## Finding the strain along [100] under uniaxial stress that gives LiGaS2 (P2_1) a chosen minimum direct gap

Using HSE06@PBE in GPAW 26.7.0, we look for the strain along [100] under uniaxial stress at which LiGaS2 (P2_1) reaches a minimum direct gap of 3.35 eV, allowing a deviation of 0.01 eV. The geometries entering these calculations come from an earlier relaxation with PBEsol. Runs exist for 0, +1.2, +2.4 and +3.6 % and for no other settings, so the question has to be answered on this grid.

At 0 %, the starting point, the result is 3.53 eV.

Since the first run, made at the end of the range, gave a value that was too high, every setting that could lower it lies on the same side. We take +2.4 % next and find 3.41 eV.

Drawing a straight line through the last two results, we expect the target near +3.6 %. We run the closest available setting, +3.6 %, and obtain 3.35 eV.

This result is close enough to the target of 3.35 eV, and the search stops after three runs.